### Searching crystals that contain tin for a chosen shear modulus

One by one, 9 crystals that contain tin are calculated with PBEsol in GPAW, with the goal of finding a shear modulus of 110 GPa within 4 GPa. Earlier calculations provide the volume per atom for all of the candidates, summarised in the table that follows.

| candidate | volume per atom (Å³) |
|---|---|
| SiSn (P-3m1) | 26.428 |
| SiSn3C4 (P-43m) | 14.302 |
| Mg4SiSnO8 (F-43m) | 10.451 |
| GeSn (P-3m1) | 28.589 |
| SnC (rock salt) | 13.264 |
| SnO2 (rutile) | 12.115 |
| Si3SnC4 (Amm2) | 11.671 |
| GeSn3Te4 (Pm-3m) | 29.623 |
| Cs2SnCl6 (Fm-3m) | 30.594 |

Among crystals that contain tin, a larger volume per atom has mostly gone together with a lower shear modulus in earlier results, and the search makes use of this.

For Cs2SnCl6, the first candidate, the calculated shear modulus is 6 GPa.

That falls short of the target, which points to a smaller volume per atom. The next candidate is Si3SnC4 (11.671 Å³), and it yields 144 GPa.

A straight line through the last two results puts the target at a volume per atom of about 16.333 Å³. Among the remaining candidates, SiSn3C4 comes nearest, at 14.302 Å³, and it gives 102 GPa.

A linear estimate from the last two results suggests a volume per atom near 13.801 Å³. The closest remaining candidate is SnC, with 13.264 Å³, which yields 108 GPa.

The search thus ends with this crystal, which matches the target of 110 GPa within the tolerance. In total it took four runs.